Target: a volume per atom of 16.85 Å³, give or take 0.30 Å³. Candidates: 10 crystals that contain fluorine. Method: PBE+U in VASP 6.6.1, one crystal per run.

Known beforehand, the mean atomic mass of the candidates:

| candidate | structure | mean atomic mass (u) |
|---|---|---|
| Hf2MnAg2F14 | C2/m | 47.0 |
| Cr3BiF12 | Im-3m | 37.1 |
| CsRb3Cr2F12 | P-4m2 | 40.1 |
| SrVTlF6 | P-31c | 50.8 |
| Mn2SO4F2 | C2/c | 27.1 |
| Zr2MnAu2F14 | C2/m | 47.2 |
| CsFe3F10 | Pma2 | 35.0 |
| BaEu3Cl4F4 | P4mm | 67.6 |
| Na4MgNi3F12 | Cmmm | 26.0 |
| CrWO3F2 | P2_1/m | 46.0 |

The choice is guided by earlier results for crystals that contain fluorine, in which a higher mean atomic mass mostly meant a larger volume per atom. Starting with CsRb3Cr2F12, we get a volume per atom of 19.30 Å³. Too high, so we go to a lower mean atomic mass: Mn2SO4F2 (27.1 u), which gives 11.12 Å³. A straight line through the last two results puts the target at a mean atomic mass of about 36.2 u. Of the candidates left, Cr3BiF12 comes nearest, at 37.1 u, and gives 16.88 Å³. This is the crystal that was sought, with a value matching 16.85 Å³.